## Search over share of I replaced by Br for a target volume per atom of CdHg3I8 (Pmm2)

The target was a volume per atom of 33.60 Å³, within 0.40 Å³, for CdHg3I8 (Pmm2), to be reached by choosing the share of I replaced by Br. The calculations were done with MACE-MPA-0+D3(BJ) in MACE 0.3.16. No runs were possible at settings other than 0, 37.5, 62.5, 75 and 100 %.

At 37.5 %, the first result was 37.74 Å³. The result lay above the target, and a second point was needed to find the direction. At 62.5 % the value was 35.94 Å³. A straight line through the last two runs reached the target at about 95 %. The nearest available setting was 100 %, which gave 33.32 Å³. This met the target within the tolerance. In all, three runs were made.